## Candidates among crystals that contain sodium with a prescribed shear modulus

Which of 11 crystals that contain sodium has a shear modulus of 68 GPa, within 2 GPa? Candidates were calculated one after another with MACE-MPA-0 in MACE 0.3.16.

Values of the formation energy from earlier calculations are available for all candidates and are collected in the table below.

```
candidate   structure  formation energy (eV/atom)
Na2SnO3          Cmcm                      -1.743
NaLuZr2O6       Fm-3m                      -2.914
Na6CuAuO4        Cmmm                      -1.208
NaGdGa6        P4/mmm                      -0.263
NaCuO          P4/mmm                      -0.963
Na2NbSbO6          R3                      -2.155
NaInO          P4/mmm                      -1.046
NaLi2TlTe3     P4/mmm                      -0.556
NaCl        rock salt                      -1.911
NaLaTi2O6       Fm-3m                      -3.156
NaH         rock salt                      -0.258
```

In earlier results for crystals that contain sodium, those with a higher formation energy were mostly found to have a lower shear modulus, and the candidates were selected accordingly.

1. For NaLaTi2O6, the first candidate, the calculated shear modulus is 103 GPa.
2. Being too high, the value calls for a higher formation energy. For Na2SnO3, with -1.743 eV/atom, the result is 24 GPa.
3. Next, Na2NbSbO6 was chosen for its lower formation energy of -2.155 eV/atom, since the previous value was too low. It yields 34 GPa.
4. The result falls short of the target. Moving to a lower formation energy, we calculated NaLuZr2O6 (-2.914 eV/atom) and obtained 68 GPa.

This crystal is therefore the one sought, and the search ended after four runs.